The aim is to find, among 12 crystals of three elements, one with an effective hole mass of 0.53 mₑ within 0.09 mₑ. Candidates are calculated one at a time with PBEsol in SIESTA. Earlier calculations give the band gap of each candidate, listed below.

\begin{tabular}{lrr}
\hline
candidate & structure & band gap (eV) \\
\hline
Si4SnC5 & I-4 & 1.520 \\
KPbBr3 & cubic perovskite & 1.462 \\
ZnSi2O5 & Cmcm & 3.686 \\
Li3VS4 & P-43m & 1.861 \\
ZnCd3Se4 & P3m1 & 0.755 \\
SrAg2S2 & P-3m1 & 0.882 \\
TaRhO4 & I4\_1md & 0.876 \\
Mg4ZnO5 & C2/m & 3.417 \\
B5SbAs4 & R3m & 0.773 \\
NbAlO4 & I-4m2 & 1.654 \\
Ta3NbO10 & Pmm2 & 1.619 \\
YTaO4 & P-4m2 & 2.272 \\
\hline
\end{tabular}

The choice is guided by earlier results for crystals of three elements: in these, a larger band gap mostly accompanies a larger effective hole mass.

For the first candidate, NbAlO4, the effective hole mass is found to be 2.48 mₑ. The value lies above the target. The next candidate has a smaller band gap: ZnCd3Se4, at 0.755 eV, which gives 0.21 mₑ. Drawing a straight line through the two latest results gives a band gap of about 0.882 eV. SrAg2S2, with 0.882 eV, is closest among those left and yields 0.33 mₑ. Since the result is too low, KPbBr3 is chosen next for its larger band gap of 1.462 eV. The result is 0.13 mₑ. Contrary to expectation, the result for KPbBr3 moved away from the target. This shows that the band gap alone is not decisive. The search proceeds. As the value is below the target, Ta3NbO10 is tried next, having a larger band gap (1.619 eV). It yields 1.79 mₑ. This is too high, so a crystal with a smaller band gap is taken next: Si4SnC5, whose band gap is 1.520 eV. It gives 0.49 mₑ. This lies within the tolerance of the target, and the crystal is the one looked for. The search ends after six runs.